Ta7W (Im-3m): determination of the biaxial strain in the (001) plane that yields a specified density

At which biaxial strain in the (001) plane does Ta7W (Im-3m) attain a density of 16.556 g/cm³, within 0.030 g/cm³? The question was addressed by a series of MACE-MPA-0 calculations in MACE 0.3.16. Calculations are available only at 0, +1.5, +3 and +4.5 %.

The search was started at +4.5 %, where a value of 16.308 g/cm³ was obtained. Because stretching a crystal usually lowers its density, a result that is too low indicates on which side the next setting lies. +1.5 % was therefore run, giving 16.625 g/cm³. With the target between the values at +1.5 % and +4.5 %, an intermediate setting of +3 % was chosen. This yielded 16.466 g/cm³. Neither +1.5 % nor +3 % gives a result within the tolerance of the target, although 16.556 g/cm³ lies between the two. No further settings are available between them. The best result is 16.625 g/cm³, obtained with +1.5 %, and the target corresponds to about +2.2 % on a straight line between the two results.